# Adjusting share of W replaced by Mo to reach a target mean nearest-neighbour distance in WS2 (single layer)

Target for this search: a mean nearest-neighbour distance of 2.4175 Å for WS2 (single layer), within 0.0010 Å, set by choosing the share of W replaced by Mo. The runs are done with GFN1-xTB in tblite. We can run the calculations at 0, 25, 50, 75 and 100 %, and at no other settings.

The search begins at 100 %, which gives 2.4596 Å. Starting from an end setting gave a result that is too high. The search therefore proceeds in the one direction left open, to 50 %, where the result is 2.4237 Å. The last change moved toward the target without reaching it, and 25 %, further on, gives 2.4202 Å. Using a straight line through the two latest results gives about 6 %, and the run at 0 %, the nearest setting, gives 2.4173 Å. With this result inside the tolerance, no further runs are needed.